This memo describes a search among 12 crystals of space group P1 that contain phosphorus for one with an effective hole mass of 0.07 mₑ, within 0.01 mₑ. Candidates are calculated one by one with PBE in VASP 6.6.1.

The following table summarises the band gap of the candidates, taken from earlier calculations.

```
candidate,band gap (eV)
AlGa3In2As3P3,0.7
Al7Sb3As3P,1.3
Al5SbAsP3,1.4
Al5Sb2AsP2,1.2
AlGaIn6P8,0.7
AlIn5AsP5,0.7
ScAlGaBP4,0.8
Al5Sb3AsP,1.2
Al3InAs2P2,1.5
Ga4In4As3P5,0.3
Ga5SbAsP3,0.8
Al5In3As4P4,1.3
```

Among crystals of space group P1 that contain phosphorus, a larger band gap has in earlier results mostly gone with a larger effective hole mass. The choice of candidates is guided accordingly.

The initial candidate is AlIn5AsP5, which gives 0.17 mₑ.

With the result too high, a candidate with a smaller band gap is selected, namely Ga4In4As3P5 at 0.3 eV. It yields 0.07 mₑ.

This crystal meets the target of 0.07 mₑ within the tolerance and is the one sought.